Search among crystals that contain arsenic for a specified band gap

A band gap of 1.358 eV, to within 0.050 eV, is sought among 10 crystals that contain arsenic. One candidate at a time is calculated with PBE in Elk. Structural relaxation was carried out in advance with PBEsol. For each candidate, the mean atomic mass is available in advance, as shown below.

```
candidate	mean atomic mass (u)
Al3InSb2As2 (P-4m2)	73.6
Al2AsP (P-4m2)	40.0
Al2AsP (Pmn2_1)	40.0
ZrAs (P6_3/mmc)	83.1
GaIn3AsN3 (P3m1)	66.4
Al3InAs2P2 (P-4m2)	50.9
Ga3SbAs2 (P3m1)	80.1
NbAs (WC type)	83.9
Ga3As2P (I-4m2)	65.0
Ca2AuAs (Heusler)	88.0
```

In earlier results for crystals that contain arsenic, the mean atomic mass and the band gap mostly change in opposite directions: a higher mean atomic mass is accompanied by a smaller band gap. The choice of candidates follows this trend.

Starting with Ca2AuAs, the result is 0.225 eV. As the value lies below the target, Ga3As2P is selected, having a lower mean atomic mass of 65.0 u. It gives 0.899 eV. By a straight line through the last two points, the target lies near a mean atomic mass of 49.3 u. Al3InAs2P2, with 50.9 u, comes closest and gives 1.325 eV. This is the crystal that was sought, and the search ends after three runs.